**Setting thickness of a film with (001) faces for a target mean nearest-neighbour distance in Co (fcc)**

Which thickness of a film with (001) faces gives Co (fcc) a mean nearest-neighbour distance of 2.470 Å? The tolerance is 0.005 Å. Runs with MEAM in LAMMPS settle this. Each run must use one of the settings 3.5, 8.8, 14.1 and 19.4 Å.

The search starts at 8.8 Å. The value there is 2.432 Å.

This falls short of the target. A second setting is tried to see the trend. At 19.4 Å the result is 2.468 Å. The tolerance is met. The search is complete after two runs.